At what strain along [010] under uniaxial stress does the uniaxial stress of Fe2Ni3Ru3 (Pmmm) reach 2.1 GPa, to within 0.4 GPa? This question is addressed here by calculations with PET-OMat-S in UPET 0.3.1. The set of settings at which calculations were possible is limited to -2.4, -1.2, +1.2 and +2.4 %.

The starting point is -2.4 %, for which the calculation returns -3.8 GPa.

Given that the present result is too low, and given that more stretching needs more tensile stress, the appropriate next setting is -1.2 %. It gives -1.9 GPa.

A linear estimate from the last two runs places the target near +1.3 %. The closest setting that can be used is +1.2 %, and there the value is 1.9 GPa.

This value meets the target of 2.1 GPa within the tolerance, so no further runs are required.